Among 16 crystals that contain silicon, one with a maximum zone-centre phonon frequency without LO shift of 752 cm⁻¹, within 30 cm⁻¹, was sought. Candidates were calculated one after another with SevenNet-l3i5, using SevenNet 0.13.0. Values of mean nearest-neighbour distance from earlier calculations were available for all candidates and are given below.

| candidate | mean nearest-neighbour distance (Å) |
|---|---|
| PtRu3SiGe3 (Pm) | 2.4760 |
| Ti2GaSi (Pmc2_1) | 2.5482 |
| Si5GeC6 (P3m1) | 1.9035 |
| Ni5SiAs (P4/mmm) | 2.4086 |
| SiPbO4 (F-43m) | 1.6902 |
| YAlSi2O7 (C2) | 1.7142 |
| SiGeSn2O8 (C2/m) | 1.8887 |
| Co2NiRuSi8 (P2/m) | 2.3151 |
| GdNiRuSi2 (I-4m2) | 2.5106 |
| HfTiSi4 (Amm2) | 2.5413 |
| TaVSiC (R3m) | 2.2112 |
| Co2Ru2Si3Ge (Pm) | 2.3546 |
| Co2Ni2SiGe (P3m1) | 2.3433 |
| SnSiO4 (C222_1) | 1.6925 |
| MnHgSi (half-Heusler) | 2.7119 |
| Cd2SiO4 (Pbam) | 1.9653 |

The choice of candidates followed earlier results for crystals that contain silicon, in which a larger mean nearest-neighbour distance mostly came with a lower maximum zone-centre phonon frequency without LO shift.

1. HfTiSi4 was calculated first. Its maximum zone-centre phonon frequency without LO shift was 398 cm⁻¹.
2. The result was too low, so a crystal with a smaller mean nearest-neighbour distance was taken next: TaVSiC, whose mean nearest-neighbour distance is 2.2112 Å. It gave 604 cm⁻¹.
3. The straight line through the last two points reached the target at a mean nearest-neighbour distance near 1.9740 Å. The next candidate was therefore Cd2SiO4, whose mean nearest-neighbour distance is 1.9653 Å. It gave 732 cm⁻¹.

The search ended here, since this was the crystal that had been sought.